For NiS (NiAs type), we searched for the pressure at which the phonon-limited resistivity at 300 K equals 37.2 μΩ cm to within 0.4 μΩ cm, using PBEsol as implemented in the unnamed code. The setting can take only the values 0, 5, 10 and 15 GPa, and no other values were available for the calculations.

The first run, at 0 GPa, gives 40.8 μΩ cm. Because the first run was made at an extreme setting and its value came out too high, the search can move in one direction only. With 10 GPa, the result is 34.7 μΩ cm. Fitting a straight line to the last two points gives an estimate of about 5.9 GPa. The next run is at the nearest available setting, 5 GPa, and gives 37.1 μΩ cm. With this, the target of 37.2 μΩ cm is met within the tolerance, and the search is finished after three runs.